## Finding a given formation energy among crystals that contain tin

Task: find which of 11 crystals that contain tin has a formation energy of −0.99 eV/atom, within 0.10 eV/atom. Formation energy calculated one candidate at a time with SevenNet-0 in SevenNet.

Candidates with their volume per atom, as calculated before:

```
candidate	volume per atom (Å³)
SrMg2Sn2S5 (I4/mmm)	23.45
Al2SnPbO6 (R3)	11.26
ErHgSn (half-Heusler)	27.16
Ca2TiSnO6 (Fm-3m)	12.62
HfRuSn2O6 (C2/m)	13.14
HfSi4Ge2SnO16 (C2)	17.14
Li2MgSnSe3S (Pc)	25.54
SnO2 (Pbcn)	12.38
CuAgSn2 (P3m1)	21.55
Si10GeSn4C (Cm)	22.14
HgSnPb2S4 (P2/m)	25.11
```

The choice of candidates relies on earlier results for crystals that contain tin, in which a larger volume per atom has mostly come with a higher formation energy. Began with HfSi4Ge2SnO16, which gives −2.41 eV/atom. This is too low, so the next candidate has a larger volume per atom: Li2MgSnSe3S, with 25.54 Å³. It gives −0.98 eV/atom. That meets the target of −0.99 eV/atom, so this crystal is the one looked for. Stopped after two runs.